At which share of Se replaced by Te does the lattice parameter a of Cd4Se3S (Pmm2) reach 4.369 Å, within 0.010 Å? Calculations with LDA in VASP answer this. The available settings are 0, 33.3, 66.7 and 100 %, and no other values can be run.

Starting at 100 %, we obtain 4.431 Å.

Next comes 66.7 %, which gives 4.365 Å. It is chosen because the first run, made at the extreme setting, gave a value that was too high, so only settings on the opposite side are left to try. Since this value lies within the tolerance, no further run is needed.